The aim was a volume per atom of 24.51 Å³ for Zn6Te3SeS2 (P31m), within 0.04 Å³, by adjusting the biaxial strain in the (0001) plane. All runs were Stillinger-Weber calculations in LAMMPS. I should mention that I'm limited to -1.6, -0.8, 0, +0.8 and +1.6 %, and runs at any other setting aren't possible.

To begin with I did a run at 0 % and got 24.72 Å³.

So far the value had come out too high. As stretching a crystal usually gives it more volume, the sensible next step was -0.8 %, and that run gave 24.50 Å³.

That falls within the tolerance, so no further runs were needed.